At which strain along [0001] under uniaxial stress does ZnCd7Te4S4 (R3m) have a mean nearest-neighbour distance of 2.630 Å? We accept a deviation of 0.001 Å. The calculations use PBE in SIESTA. The available settings are 0, +1, +2 and +3 %. No other values can be used.

The first run is at +3 %. It gives 2.635 Å.

The current value is too high. Because stretching a crystal usually moves its atoms apart, the next setting is +2 %. This run gives 2.630 Å.

This is within the tolerance, so the search ends.